The question is which share of N replaced by As brings the volume per atom of GaN (wurtzite) to 18.088 Å³, with a tolerance of 0.600 Å³. It is answered with PET-MAD-S 1.6 calculations in UPET. No runs can be made at settings other than 0, 16.7, 66.7, 83.3 and 100 %.

Starting at 83.3 %, the result is 20.435 Å³. The value is too high. A single run gives no direction, so a second run follows at 16.7 %, giving 12.868 Å³. A straight line through the last two runs reaches the target at about 63 %. The nearest available setting is 66.7 %, which gives 18.152 Å³. The result lies close enough to the target of 18.088 Å³, so no further run is needed.